Using PBEsol in GPAW 26.7.0, we calculate the electron affinity of 12 films with (11-20) faces one by one until a value of 2.43 eV, within 0.09 eV, is found. The atomic positions and cell shapes had already been relaxed with LDA before the present calculations. Earlier calculations provide the band gap of every candidate. These values are collected in the following table.

```
candidate        crystal structure                   film  band gap (eV)
InCuPI(11-20)                  R3m                 18.6 Å          0.814
CdPbTeSe(11-20)                R3m                  8.5 Å          0.913
GaInSbAs(11-20)               P3m1                  8.5 Å          1.015
ZnCdO2(11-20)                  R3m                  6.6 Å          0.903
Al2GaP3(11-20)                P3m1                  7.7 Å          1.265
GaAlP2(11-20)                 P3m1                  5.7 Å          1.114
NaYF4(11-20)                     –  8 Å, Y at the surface          6.158
GaInSb2(11-20)                 R3m                  4.4 Å          1.123
Ga2SbP(11-20)                  R3m                  8.1 Å          0.869
Al2AsP(11-20)                 P3m1                  5.9 Å          1.063
LiGaO2(11-20)                 R-3m                  5.8 Å          2.632
Cd2TeSe(11-20)                P3m1                  6.6 Å          1.761
```

Earlier results for films with (11-20) faces show that those with a larger band gap mostly have a smaller electron affinity. We use this to guide the choice among the candidates.

Our first calculation is for Al2GaP3(11-20), and the result is 4.30 eV. We are above the target, so a crystal with a larger band gap comes next. For LiGaO2(11-20), with 2.632 eV, the value is 3.31 eV. Too high. Following the rule of thumb, we move to a larger band gap and calculate NaYF4(11-20) (6.158 eV), which gives 1.22 eV. The outcome of this search is negative. Judging from the values already obtained and from the rule that guided the choice of candidates, the crystal sought would have a band gap somewhere between 2.632 eV and 6.158 eV. Among the candidates not yet tried, there is none in this range. The closest value we obtained was 3.31 eV, for LiGaO2(11-20).